**Locating the share of Se replaced by Te that sets the band gap of GaSe (R3m)**

Calculations with MS-B86bl in VASP 6.6.1 were used to find the share of Se replaced by Te at which GaSe (R3m) has a band gap of 0.265 eV, within 0.030 eV. The calculations used structures that had previously been relaxed with rVV10. Runs can be performed at 0, 25, 50, 75 and 100 %, and at no other setting.

The first run, at 75 %, gave 0.353 eV. The value was too high, but one run cannot show the direction. We therefore ran a second calculation at 25 % and obtained 0.592 eV. Drawing a straight line through the last two results gives about 93 % for the target. The closest setting available, 100 %, gave 0.278 eV. This lies within the tolerance of the target value. No further runs are needed.